At which biaxial strain in the (010) plane does the in-plane stress of SiGe11 (Cm) reach 0.695 GPa, within 0.200 GPa? This question is answered by calculations with PBEsol in GPAW 26.7.0. Runs are available at -1, -0.5, +0.5 and +1 % and at no other settings.

We begin at +1 % and obtain 1.464 GPa.

Because the current value is too high and more stretching needs more tensile stress, the setting is moved accordingly. The run at +0.5 % gives 0.793 GPa.

This agrees with the target of 0.695 GPa within the tolerance, which concludes the search after two runs.